The aim is to set the biaxial strain in the (100) plane so that W2Se3S (Cm) reaches an in-plane stress of -8.3 GPa, to within 0.8 GPa. Calculations with r2SCAN+rVV10 in VASP are used for this. We can only run the calculations at -3, -1.5, +1.5 and +3 %.

To begin, we take +3 %. This yields 6.9 GPa. So far the value is too high. Since more stretching needs more tensile stress, the search moves to +1.5 %. The result is 3.6 GPa. From the last two runs, a linear estimate gives roughly -3.9 %. The closest setting we can use is -3 %. There the value is -8.4 GPa. That is close enough to -8.3 GPa. The search stops after three runs.